Target: a band gap of 3.26 eV, within 0.10 eV. The candidates are 11 crystals that contain lanthanum. Their band gap is calculated one by one with PBE in VASP 6.6.1. For each candidate, the mean nearest-neighbour distance is known from previous calculations. The table collects these values.

```json
[
  {"candidate": "SrLaScO4", "structure": "I4mm", "mean nearest-neighbour distance (Å)": 2.162},
  {"candidate": "LaIn3B4O12", "structure": "R32", "mean nearest-neighbour distance (Å)": 1.554},
  {"candidate": "LaYSi2O7", "structure": "C2", "mean nearest-neighbour distance (Å)": 1.768},
  {"candidate": "LaV2AgO6", "structure": "P4/mmm", "mean nearest-neighbour distance (Å)": 2.065},
  {"candidate": "La7Ni3", "structure": "P6_3mc", "mean nearest-neighbour distance (Å)": 2.881},
  {"candidate": "LaFe2BiO6", "structure": "R3", "mean nearest-neighbour distance (Å)": 2.047},
  {"candidate": "La2Be3As2P2", "structure": "Amm2", "mean nearest-neighbour distance (Å)": 2.351},
  {"candidate": "LaCdGe", "structure": "P-6m2", "mean nearest-neighbour distance (Å)": 2.890},
  {"candidate": "RbLaRu2O6", "structure": "P4/mmm", "mean nearest-neighbour distance (Å)": 2.129},
  {"candidate": "La4Ti3O12", "structure": "R-3", "mean nearest-neighbour distance (Å)": 2.031},
  {"candidate": "LaTa2AlSe8", "structure": "C2", "mean nearest-neighbour distance (Å)": 2.529}
]
```

Among crystals that contain lanthanum, a larger mean nearest-neighbour distance mostly goes with a smaller band gap. Earlier results show this. The choice of candidate follows from it.

1. La2Be3As2P2 is calculated first. Its band gap is 0.00 eV.
2. That is too low. The next candidate has a smaller mean nearest-neighbour distance. It is LaIn3B4O12, with a mean nearest-neighbour distance of 1.554 Å. It gives 3.24 eV.

The match is found. The search ends here, after two runs.